Target: a defect formation energy of 4.609 eV, within 0.200 eV, among 13 point defects in crystals that contain fluorine. Candidates are computed in turn with SevenNet-l3i5+D3(BJ) in SevenNet 0.13.0. The table lists the outward shift of the neighbours of each candidate, as known from earlier calculations.

| candidate | crystal structure | defect | mean outward shift of neighbours (Å) |
|---|---|---|---|
| Cs2LiGaF6 | P-3m1 | F vacancy, cell of 29 atoms | 0.139 |
| BaClF | P4/nmm | Cl vacancy, cell of 23 atoms | -0.009 |
| BaPbF6 | R-3m | F vacancy, +1.6% biaxial strain in the (0001) plane, cell of 23 atoms | -0.035 |
| SrF2 | fluorite | F vacancy, cell of 23 atoms | 0.060 |
| AgHF2 | R-3m | F vacancy, cell of 51 atoms | -0.041 |
| BaIF | P4/nmm | I vacancy, cell of 23 atoms | -0.021 |
| Cs2HfF6 | P-3m1 | Cs vacancy, cell of 26 atoms | 0.061 |
| BaSrF4 | R-3m | Sr-on-Ba antisite, cell of 24 atoms | -0.093 |
| RbBF4 | Cmcm | Rb vacancy, cell of 35 atoms | 0.108 |
| RbAsF6 | R-3 | F vacancy, cell of 23 atoms | 0.012 |
| AlF3 | R-3c | F vacancy, cell of 31 atoms | 0.076 |
| Rb2CaZnF6 | P4/mmm | Rb vacancy, cell of 29 atoms | 0.105 |
| LiPF6 | R-3 | F vacancy, +3% biaxial strain in the (0001) plane, cell of 31 atoms | 0.092 |

Since a larger outward shift of the neighbours has mostly meant a higher defect formation energy for point defects in crystals that contain fluorine in earlier results, the next candidate is picked by its outward shift of the neighbours.

First up is the F vacancy in AlF3, at 6.695 eV.

The result is too high. Next comes the F vacancy in BaPbF6, whose outward shift of the neighbours is smaller (-0.035 Å). It gives 2.507 eV.

The linear estimate from the last two results is an outward shift of the neighbours of about 0.021 Å. The closest remaining candidate is the F vacancy in RbAsF6, at 0.012 Å: 3.745 eV.

A straight line through the two latest results reaches the target at an outward shift of the neighbours of about 0.045 Å. Next is the F vacancy in SrF2, the closest left at 0.060 Å, giving 6.605 eV.

Outcome: none. By the search rule and the results so far, the outward shift of the neighbours should lie between 0.012 Å and 0.060 Å. No remaining candidate has an outward shift of the neighbours in that interval. The nearest value came from the F vacancy in RbAsF6 (3.745 eV).